**Finding the biaxial strain in the (0001) plane at which Zn3CdSe2S2 (P3m1) reaches a target volume per atom**

The volume per atom of Zn3CdSe2S2 (P3m1) depends on the biaxial strain in the (0001) plane. Runs with WC in GPAW are used to find where it comes to 21.3 Å³, within 0.1 Å³. Runs can only be done at -3.6, -2.4, -1.2 and 0 %. Nothing in between is available.

At 0 %, the first calculation yields 22.0 Å³. So far the result is too high. It is known that stretching a crystal usually gives it more volume. This points to −2.4 % as the next setting, and it gives 21.3 Å³. The search ends at −2.4 %, where the value of 21.3 Å³ meets the target of 21.3 Å³.